Among 14 crystals that contain lithium, one with a band gap of 6.65 eV, within 0.30 eV, is sought. The band gap is calculated for one candidate after another with PBE in CP2K 2026.2. Relaxation of the structures had been carried out beforehand with PBEsol. Values of the mean atomic mass are known for all candidates and are summarised below.

| candidate | structure | mean atomic mass (u) |
|---|---|---|
| Li2Sb | P4/nmm | 45.21 |
| LiAuRe2O8 | I-4 | 58.69 |
| LiF | rock salt | 12.97 |
| NaLi2F3 | P2/m | 15.64 |
| SrLi2TaNbO7 | P4/nmm | 40.61 |
| Li6AsClO5 | F-43m | 17.85 |
| LiCl | rock salt | 21.20 |
| Li7SbO6 | R3 | 19.02 |
| Cs4NaLiSb2Cl12 | I4/mmm | 61.52 |
| NaLiTa2O6 | P4/mmm | 48.78 |
| Li2VBiO6 | R3 | 36.98 |
| LiZn2Al2 | P4/nmm | 38.33 |
| Li7NbO6 | R3 | 16.96 |
| Li2NbBiO6 | C2/m | 41.18 |

It is known from earlier results for crystals that contain lithium that the band gap is mostly smaller when the mean atomic mass is higher. The search is directed accordingly.

For LiAuRe2O8, taken first, the band gap is found to be 1.18 eV.

This is too low, so a crystal with a lower mean atomic mass is taken next: LiCl, with 21.20 u. It gives 6.54 eV.

This crystal matches the target of 6.65 eV, and the search is stopped.